At which biaxial strain in the (001) plane does the volume per atom of InCuSe2 (P-4m2) reach 25.684 Å³, within 0.040 Å³? PET-OMat-S calculations in UPET answer this. Calculations are available only at the following settings: -2, -1, 0, +1 and +2 %.

The first run, at 0 %, gives 25.352 Å³.

The result is too low, and because stretching a crystal usually gives it more volume, the next setting is +2 %. It yields 25.680 Å³. The value falls inside the tolerance around the target, 25.684 Å³, and the search ends.